Goal: a mean nearest-neighbour distance of 2.0065 Å (within 0.0005 Å) for Ti2O3 (R-3c), to be reached by adjusting the strain along [1-100] under uniaxial stress. All runs used r2SCAN in VASP 6.6.1. Runs were possible only at -1.5, 0, +1.5 and +3 %.

The series began at 0 %, with a result of 2.0151 Å.

So far the result was too high. It is known that stretching a crystal usually moves its atoms apart. On that basis -1.5 % was chosen next. It gave 2.0064 Å. The result lay within the tolerance, so the search stopped there.